You want to know what pressure brings the volume per atom of Ca2GeO4 (I4/mmm) to 11.026 Å³, give or take 0.050 Å³. I find out with PET-MAD-S 1.6 in UPET. The available runs cover 0, 5, 10 and 15 GPa, with nothing in between.

The first run, at 5 GPa, gives 11.331 Å³. At this point the result is too high, and pressure lowers the volume per atom. That points to 10 GPa, and the run there gives 11.022 Å³. This meets the target 11.026 Å³ within the tolerance, so no further runs are needed. By interpolation between the runs, the value would be exactly 11.026 Å³ at about 9.94 GPa.